The task: among 10 films that contain antimony, find a crystal with an electron affinity of 3.944 eV, within 0.020 eV. GPAW 26.7.0 with PBE calculates one candidate after another.

The table below lists the mean nearest-neighbour distance of every candidate, taken from earlier calculations.

```
candidate            crystal structure                    film  mean nearest-neighbour distance (Å)
AlIn2SbAs2(100)                   Imm2                   8.7 Å                               2.6030
Al6SbAs4P(010)                      Cm                  12.3 Å                               2.4523
Al2InSb3(11-20)                   P3m1                   4.5 Å                               2.6756
Al3Ga3Bi2SbAs3(010)                 Cm                  12.8 Å                               2.5512
InSb(10-10)                   wurtzite                  12.1 Å                               2.8345
Ge6Sb2N4O3(110)                      –  9 Å, Sb at the surface                               1.9308
AlBSbAs(11-20)                     R3m                   7.8 Å                               2.2099
Ga3SbAs2(11-20)                   P3m1                   8.4 Å                               2.5153
AlGa2SbAs2(11-20)                 P3m1                   8.4 Å                               2.5091
B2SbAs(11-20)                     P3m1                   3.6 Å                               2.0337
```

To choose among the candidates, the search uses what earlier results show for films that contain antimony, namely that a larger mean nearest-neighbour distance mostly comes with a smaller electron affinity. Starting with Ge6Sb2N4O3(110), we find an electron affinity of 4.393 eV. A larger mean nearest-neighbour distance should bring the value down, so we try Al6SbAs4P(010) (2.4523 Å) and find 4.296 eV. Since the value is too high, we choose Al2InSb3(11-20), with a larger mean nearest-neighbour distance of 2.6756 Å. The calculation gives 3.700 eV. A straight line through the last two results puts the target at a mean nearest-neighbour distance of about 2.5842 Å. Among the crystals left, AlIn2SbAs2(100) comes nearest with 2.6030 Å, and it gives 3.952 eV. The search ends with AlIn2SbAs2(100), whose value of 3.952 eV meets the target. In total it needs four runs.